At which biaxial strain in the (0001) plane does HgAs2O6 (P-31m) have a maximum zone-centre phonon frequency without LO shift of 687 cm⁻¹, within 1 cm⁻¹? We answer this question with PET-OMat-S calculations in UPET. We can only run the calculations at 0, +0.75, +1.5 and +2.25 %.

The first run, at 0 %, gives 690 cm⁻¹. I start at one end of the range, and the result is too high. This leaves settings on one side only. With +1.5 %, the value becomes 680 cm⁻¹. From a linear estimate based on the last two runs, we expect the target near +0.45 %. We run at +0.75 %, the closest available setting, and obtain 685 cm⁻¹. The search ends here without a setting that works. Between 0 % and +0.75 % the result crosses 687 cm⁻¹, but both values fall outside the tolerance. Of the two, +0.75 % comes closest with 685 cm⁻¹. A straight line between them hits the target at roughly +0.45 %.